**Tuning the volume per atom of VPtIrRe (Pmm2) by biaxial strain in the (001) plane**

Using VASP with PBE, runs at several values of the biaxial strain in the (001) plane are made until the volume per atom of VPtIrRe (Pmm2) is within 0.040 Å³ of 14.138 Å³. Runs are available only at the following settings: -4.5, -3, -1.5 and 0 %.

The search starts at 0 %, which gives 14.412 Å³. So far the result is too high. It is known that stretching a crystal usually gives it more volume, which points the search toward -1.5 %. That run gives 14.127 Å³.

This is close enough to 14.138 Å³, so no further runs are needed. By interpolation between the runs, 14.138 Å³ exactly corresponds to about -1.44 %.